Films with (11-20) faces: screening by ionisation energy

Which of 14 films with (11-20) faces has an ionisation energy of 5.83 eV, within 0.10 eV? To answer this, the ionisation energy is computed for each candidate in turn, with PBEsol in VASP.

For each candidate, the band gap has been determined in earlier calculations:

```json
[
  {"candidate": "NaSbO3(11-20)", "crystal structure": "R-3", "film": "10.7 Å", "band gap (eV)": 2.06},
  {"candidate": "MgS2(11-20)", "crystal structure": "R-3m", "film": "9.8 Å", "band gap (eV)": 1.06},
  {"candidate": "VGaC2(11-20)", "crystal structure": "P6_3mc", "film": "8.3 Å", "band gap (eV)": 0.38},
  {"candidate": "ZnGeN2(11-20)", "crystal structure": "R3m", "film": "4.8 Å", "band gap (eV)": 0.61},
  {"candidate": "SrCd2SbP(11-20)", "crystal structure": "P3m1", "film": "6.8 Å", "band gap (eV)": 0.44},
  {"candidate": "MgZn2CdO4(11-20)", "crystal structure": "P3m1", "film": "6.6 Å", "band gap (eV)": 1.27},
  {"candidate": "Si3PbC4(11-20)", "crystal structure": "P3m1", "film": "6.5 Å", "band gap (eV)": 0.41},
  {"candidate": "Cs2SnF6(11-20)", "crystal structure": "P-3m1", "film": "12.6 Å", "band gap (eV)": 5.16},
  {"candidate": "NaNbO3(11-20)", "crystal structure": "R3c", "film": "5.5 Å", "band gap (eV)": 3.35},
  {"candidate": "Zn2HgTe3(11-20)", "crystal structure": "P3m1", "film": "6.6 Å", "band gap (eV)": 1.36},
  {"candidate": "GaInSbAs(11-20)", "crystal structure": "R3m", "film": "6.5 Å", "band gap (eV)": 0.17},
  {"candidate": "GaP(11-20)", "crystal structure": "wurtzite", "film": "5.7 Å", "band gap (eV)": 1.03},
  {"candidate": "Al4AsP3(11-20)", "crystal structure": "R3m", "film": "3.9 Å", "band gap (eV)": 2.10},
  {"candidate": "Li2Ga2TeS3(11-20)", "crystal structure": "–", "film": "8 Å, Te at the surface", "band gap (eV)": 1.67}
]
```

For films with (11-20) faces, a larger band gap has in earlier results usually been accompanied by a higher ionisation energy. The next candidate was selected accordingly. The first calculation, for NaSbO3(11-20), yields an ionisation energy of 7.00 eV. Since the result is too high, SrCd2SbP(11-20) is chosen next for its smaller band gap of 0.44 eV. Its calculated value is 4.10 eV. A linear estimate from the last two results places the target near a band gap of 1.41 eV. The closest remaining candidate is Zn2HgTe3(11-20) (1.36 eV), which gives 5.13 eV. To raise the result, a candidate with a larger band gap is selected: Li2Ga2TeS3(11-20) (1.67 eV), giving 5.78 eV. This crystal is therefore the one sought.